I looked for a crystal among 12 crystals of space group P-6m2 whose formation energy is -2.25 eV/atom, allowing 0.09 eV/atom either way, using r2SCAN in VASP on one candidate at a time.

The mean nearest-neighbour distance of each candidate is known from earlier calculations:

```json
[
  {"candidate": "ScCu2IN2", "mean nearest-neighbour distance (Å)": 2.176},
  {"candidate": "BaSrTi2Te6", "mean nearest-neighbour distance (Å)": 2.983},
  {"candidate": "Si5Ge", "mean nearest-neighbour distance (Å)": 2.364},
  {"candidate": "CaZnO2", "mean nearest-neighbour distance (Å)": 2.175},
  {"candidate": "Ag2SiPbO4", "mean nearest-neighbour distance (Å)": 2.020},
  {"candidate": "Ba2Au2CS", "mean nearest-neighbour distance (Å)": 2.714},
  {"candidate": "Ga2CuAgO4", "mean nearest-neighbour distance (Å)": 1.955},
  {"candidate": "KSrGeO3F", "mean nearest-neighbour distance (Å)": 2.030},
  {"candidate": "Cd2Cu2AsP", "mean nearest-neighbour distance (Å)": 2.537},
  {"candidate": "HfTiN2", "mean nearest-neighbour distance (Å)": 2.184},
  {"candidate": "Nb2CrN3", "mean nearest-neighbour distance (Å)": 2.155},
  {"candidate": "ZnAl2GeO6", "mean nearest-neighbour distance (Å)": 1.846}
]
```

The choice is guided by earlier results for crystals of space group P-6m2, where a larger mean nearest-neighbour distance has mostly come with a higher formation energy.

For Cd2Cu2AsP, the first candidate, I get 0.02 eV/atom. Too high, so I move to a smaller mean nearest-neighbour distance and pick ZnAl2GeO6 (1.846 Å). The result is -2.20 eV/atom. The result is close enough to -2.25 eV/atom, which makes this the crystal I was after.